# Selecting from crystals that contain ruthenium by density of states near the Fermi level

The task: find one of 12 crystals that contain ruthenium whose density of states near the Fermi level is 1.07 states/eV per atom, within 0.03 states/eV per atom. We calculate candidates one by one with TPSS in VASP 6.6.1. Before these calculations we relax all structures with r2SCAN.

We already know the mean atomic mass for each candidate:

| candidate | mean atomic mass (u) |
|---|---|
| Sr2TiRuO6 (P4/mmm) | 42.0 |
| RuBiO3 (R3c) | 71.6 |
| TiTaRu2 (P4/mmm) | 107.7 |
| KLaRu2O6 (Imm2) | 47.6 |
| TaRuN (P4/nmm) | 98.7 |
| NbRuO4 (Cmmm) | 43.0 |
| Sr2ZrRuO6 (I4/m) | 46.4 |
| RuWN (P4/nmm) | 99.6 |
| TiAlRu2 (P4/mmm) | 69.2 |
| TaNbRu6 (P4/mmm) | 110.0 |
| IrRuO4 (Cmmm) | 59.5 |
| AlRuBi2O6 (R-3) | 64.2 |

The choice follows a trend from earlier results for crystals that contain ruthenium: a higher mean atomic mass mostly comes with a higher density of states near the Fermi level.

1. NbRuO4 goes first. It gives 0.64 states/eV per atom.
2. Below the target. Next comes TaRuN, with a higher mean atomic mass of 98.7 u. It gives 0.64 states/eV per atom.
3. This is too low. So we pick a crystal with a higher mean atomic mass: TaNbRu6, with 110.0 u. It gives 1.15 states/eV per atom.
4. A straight line through the two latest results points to a mean atomic mass near 108.2 u. The remaining candidate closest to this is TiTaRu2 (107.7 u). The calculation yields 0.77 states/eV per atom.

We stop the search after four runs. The results and the rule behind the search say that the wanted crystal should have a mean atomic mass between 107.7 u and 110.0 u. None of the untried candidates lies there. Among the crystals tried, TaNbRu6 comes closest, at 1.15 states/eV per atom.